This section looks for the biaxial strain in the (0001) plane that gives C (P6_3/mmc) a density of 2.33 g/cm³, within 0.01 g/cm³. All runs use r2SCAN+rVV10 in VASP. Calculations are available only at -1, -0.5, 0, +0.5 and +1 %.

A first calculation at 0 % yields 2.29 g/cm³.

A result that is too low calls for a change of setting. The change is chosen because stretching a crystal usually lowers its density. −0.5 % is taken next. It yields 2.31 g/cm³.

The straight line through the last two points gives −1.00 %. The nearest possible setting is −1 %. There the value is 2.34 g/cm³.

The tolerance is met. The search took three runs in total.